# Substitution energy screening of bismuth-doped crystals that contain sulfur against a target value

Using MACE with MACE-MPA-0+D3(BJ), the substitution energy is calculated for candidates from 10 bismuth-doped crystals that contain sulfur, one at a time, until one reaches 1.128 eV within 0.200 eV. The change in volume per atom of each candidate is known from earlier calculations and is listed below.

```
candidate     crystal structure                      defect  change in volume (%)
Hf2Se3S                    P3m1  Bi-doped, cell of 24 atoms                 4.130
WMo3Se2S6                  Pmm2  Bi-doped, cell of 24 atoms                 1.574
Y2CdS4                   spinel  Bi-doped, cell of 28 atoms                 1.293
Mo2SeS3                   P-3m1  Bi-doped, cell of 36 atoms                 1.280
Ti2Sn2SeS7                 P3m1  Bi-doped, cell of 36 atoms                 0.861
WMoSeS3                    P3m1  Bi-doped, cell of 24 atoms                 4.032
WSeS                      P-6m2  Bi-doped, cell of 24 atoms                 4.362
HfSeS                     P-3m1  Bi-doped, cell of 36 atoms                 2.504
Zn2CdHgSe2S2                 Pm  Bi-doped, cell of 32 atoms                 0.477
Cd4Hg2SeS5                 P3m1  Bi-doped, cell of 36 atoms                 0.999
```

For bismuth-doped crystals that contain sulfur, previous results indicate that the substitution energy is mostly higher where the change in volume per atom is larger, and the search makes use of this.

1. Bi-doped Mo2SeS3 is taken first, and its substitution energy is 1.609 eV.
2. With the value above the target, a candidate with a smaller change in volume per atom is needed, and Bi-doped Ti2Sn2SeS7 (0.861 %) gives 1.259 eV.

This is the crystal that was sought, and the search ends here.